**Determination of the share of Se replaced by S at which ZrSe2 (CdI2 type) attains a target band gap**

For ZrSe2 (CdI2 type), the share of Se replaced by S giving a band gap of 1.807 eV, with a tolerance of 0.040 eV, was searched for. The calculations were carried out at the HSE06+D3 level using VASP. No runs can be carried out except at 0, 25, 50, 75 and 100 %.

The first run, at 50 %, gave 1.151 eV. With the value below the target and only one run available, a second point was required. At 25 %, 1.109 eV was obtained. The previous change increased the deviation from the target. The direction was therefore reversed, and a run at 100 % gave 1.803 eV. This lies within the tolerance, and the search is ended.